Which of 9 crystals that contain arsenic has a density of 3.5 g/cm³, within 0.1 g/cm³? The density is calculated with PBE in SIESTA 5.4.2, one candidate at a time. Known in advance is the mean atomic mass of each candidate, as listed here:

| candidate | mean atomic mass (u) |
|---|---|
| Li3As (Cu3Au type) | 23.94 |
| NiAgAsI (R3m) | 92.10 |
| ZnGeAsP (R3m) | 60.98 |
| Nb4AsP3 (Pmm2) | 67.43 |
| Rb2As3 (Fmmm) | 79.14 |
| Al3SbAsP (P3m1) | 51.43 |
| Al2Ga6Sb2AsP5 (Pm) | 59.10 |
| AlGa4As4P (R3m) | 63.65 |
| Ga4As3P (P-43m) | 66.83 |

In earlier results for crystals that contain arsenic, crystals with a higher mean atomic mass mostly show a higher density. That is the rule used here to select candidates. As a first candidate, Nb4AsP3 gives 6.8 g/cm³. Too high. A lower mean atomic mass is needed, so Li3As (23.94 u) is next, giving 2.5 g/cm³. The result is too low, so the search moves to a higher mean atomic mass. For Al2Ga6Sb2AsP5, with 59.10 u, the value is 4.1 g/cm³. From a linear estimate based on the last two results, the target lies near a mean atomic mass of 45.92 u. We take Al3SbAsP (51.43 u) and get 3.4 g/cm³. Since the result lies within the tolerance, the search is over and this crystal is the one sought.